**Matching a required substitution energy across zinc-doped crystals**

The aim was to find, among 10 zinc-doped crystals, a crystal whose substitution energy equals 0.604 eV to within 0.100 eV. Each candidate was calculated in turn using PBE in the unnamed plane-wave code. The distance to the site's neighbours of each candidate, as obtained in earlier calculations, appears in the table below.

| candidate | crystal structure | defect | mean distance to neighbours (Å) |
|---|---|---|---|
| Nb3Al8 | C2/m | Zn-doped, cell of 33 atoms | 2.840 |
| NaMnO2 | P2/c | Zn-doped, cell of 32 atoms | 2.022 |
| VSi2 | P6_422 | Zn-doped, cell of 27 atoms | 2.605 |
| LuInAu2 | Heusler | Zn-doped, cell of 32 atoms | 3.013 |
| Al3Ga2 | C2/m | Zn-doped, cell of 30 atoms | 2.880 |
| Ga2InAs2P | P3m1 | Zn-doped, cell of 24 atoms | 2.430 |
| Mg5Al3 | Amm2 | Zn-doped, cell of 64 atoms | 3.042 |
| AlGa3O6 | R3 | Zn-doped, cell of 40 atoms | 2.102 |
| Al2GaInO6 | Cm | Zn-doped, cell of 30 atoms | 2.187 |
| NiPdSi2 | Pmn2_1 | Zn-doped, cell of 32 atoms | 2.586 |

For zinc-doped crystals, previous calculations indicate that those with a larger distance to the site's neighbours mostly have a lower substitution energy, and the next candidate was chosen on this basis.

The first candidate, Zn-doped AlGa3O6, gave a substitution energy of 2.886 eV. To lower the value, a candidate with a larger distance to the site's neighbours was selected. Zn-doped VSi2, with 2.605 Å, gave 1.012 eV. The result lies above the target. The next candidate, Zn-doped Nb3Al8, has a larger distance to the site's neighbours (2.840 Å) and gave 0.406 eV. On the basis of the results obtained so far and the rule that guided the search, the sought crystal should have a distance to the site's neighbours between 2.605 Å and 2.840 Å. None of the untried candidates falls within this range. The closest value found was that of Zn-doped Nb3Al8, at 0.406 eV.